Sought: the pressure at which the minimum direct gap of TiWO5 (Pm) reaches 3.423 eV, within 0.006 eV. This is answered by calculations with r2SCAN0 in VASP 6.6.1. The geometries used here come from an earlier relaxation with r2SCAN. Runs can be performed at the following settings only: 0, 2.5, 5 and 7.5 GPa.

First, 0 GPa is tried, giving 3.534 eV. The result from the first run, made at one end of the settings, is too high. The search is thus confined to one side, and 5 GPa follows. The value obtained is 3.442 eV.

The step went the right way and fell short, so 7.5 GPa is tried next. It gives 3.421 eV. The target of 3.423 eV is met within the tolerance. The search is complete after three runs.

The table below lists the runs described above, in the sequence in which they were performed.

| pressure (GPa) | minimum direct gap (eV) |
|---|---|
| 0 | 3.534 |
| 5 | 3.442 |
| 7.5 | 3.421 |